At which biaxial strain in the (001) plane does the density of SrLi2Ga2 (I4/mmm) reach 3.75 g/cm³, within 0.01 g/cm³? We answer this with calculations using PBEsol in VASP. For this question, the runs are limited to 0, +1, +2 and +3 %. Other settings cannot be computed here.

At +3 %, the first calculation gives 3.59 g/cm³. Our result is too low, so we need to move the setting. We know that stretching a crystal usually lowers its density. That points us to +1 %, which gives 3.70 g/cm³. A linear estimate based on the last two runs points to about +0.1 %. At 0 %, the nearest available setting, the result is 3.75 g/cm³. Good, that lies within the tolerance of the target value. The search ends here.

Below you will find all of the runs above, listed in the order in which they were done.

\begin{tabular}{lr}
\hline
strain (\%) & density (g/cm³) \\
\hline
3 & 3.59 \\
1 & 3.70 \\
0 & 3.75 \\
\hline
\end{tabular}